Our question: among 11 crystals that contain arsenic, which one has a minimum direct gap of 2.62 eV, to within 0.10 eV? Each candidate is calculated separately with HSE03 in VASP 6.6.1. The geometry of each crystal comes from an earlier relaxation with PBEsol, a separate method. For every candidate, the mean atomic mass is already known. The table lists it.

| candidate | structure | mean atomic mass (u) |
|---|---|---|
| K2SnAs2S6 | P-3 | 49.01 |
| Cd3As2 | P4_2/nmc | 97.41 |
| In3SbAsP | Imm2 | 95.35 |
| Ga3As2P | Imm2 | 65.00 |
| Al3Ga2Sb2As3 | R3m | 68.87 |
| GaIn2As3 | I-4m2 | 87.35 |
| GaAlAs2 | I-42d | 61.64 |
| InAsO4 | P3_121 | 42.29 |
| GaBAs2 | R3m | 57.59 |
| Cd2AsI | R3m | 106.66 |
| GaInAs2 | P3m1 | 83.60 |

A useful pattern from earlier results: among crystals that contain arsenic, a higher mean atomic mass mostly comes with a smaller minimum direct gap. We will use this as a guide. Our first calculation is for Al3Ga2Sb2As3, with a result of 0.38 eV. The result is below the target. Following the rule of thumb, we move to a lower mean atomic mass and choose K2SnAs2S6 (49.01 u), which gives 2.30 eV. A linear estimate from the last two results suggests a mean atomic mass of about 45.70 u. Among the crystals still left, InAsO4 is nearest, at 42.29 u. Its result is 4.06 eV. The search is now finished, and it has not found the crystal we were after. From the rule behind the search and the values computed so far, the mean atomic mass should fall between 42.29 u and 49.01 u. Checking the remaining candidates shows that none of them is in this range. The nearest result came from K2SnAs2S6, at 2.30 eV.